Target: a band gap of 2.26 eV ± 0.02 eV for Ge3SnO8 (P2), by adjusting the strain along [001] under uniaxial stress. Calculations: r2SCAN, VASP 6.6.1. Only the settings -2, -1, 0, +1 and +2 % are available for runs.

A first run at 0 % yields 2.36 eV. The value is too high. With a single point the direction is unclear, so we try +2 %, which gives 2.16 eV.

The last two runs, joined by a straight line, point to about +1.0 %. The closest setting we can use is +1 %, giving 2.26 eV. With this result inside the tolerance, the search is complete.